At which share of Pb replaced by Ge does the lattice parameter a of ZnPbO2 (single layer) reach 4.00 Å, within 0.01 Å? We answer this with MACE-MPA-0 calculations in MACE 0.3.16. Only a fixed set of settings can be used. These are 0, 25, 50, 75 and 100 %.

We begin with 100 % and obtain 3.89 Å. The first setting lies at the end of the range. Its value is too low. So the search continues on the one side that is left, with 75 %. This gives 3.91 Å. This is closer, but still short of the target. The next run is at 25 %, further on. The result is 4.00 Å. That is within the tolerance, so the search stops here.